Finding the biaxial strain in the (10-10) plane that gives ZrWN2 (P-6) a chosen density

At what biaxial strain in the (10-10) plane does the density of ZrWN2 (P-6) reach 10.96 g/cm³, to within 0.01 g/cm³? We answer this with calculations using AM05 in SIESTA. We can carry out runs at -1.5, -1, -0.5 and 0 % and at no other settings.

At 0 %, the starting point, the result is 10.90 g/cm³. So far the value is too low. Physics gives a clear hint here: stretching a crystal usually lowers its density. Following that hint, we move to -0.5 % and obtain 10.96 g/cm³. That is close enough to the target of 10.96 g/cm³, so we stop.